**Tuning the minimum direct gap of SnO2 (Pbcn) by biaxial strain in the (001) plane**

At what biaxial strain in the (001) plane is the minimum direct gap of SnO2 (Pbcn) equal to 2.40 eV, within 0.02 eV? LAK calculations in VASP 6.6.1 give the answer. Atomic positions and cells were first relaxed with r2SCAN. The search is limited to 0, +0.8, +1.6 and +2.4 %, as runs at other settings are not possible.

First run: 0 %, result 2.52 eV. Starting at the extreme setting left a value that is too high. Every remaining setting lies on one side. The next run uses +0.8 % and gives 2.41 eV. This meets the target of 2.40 eV within the tolerance, and the search ends after two runs.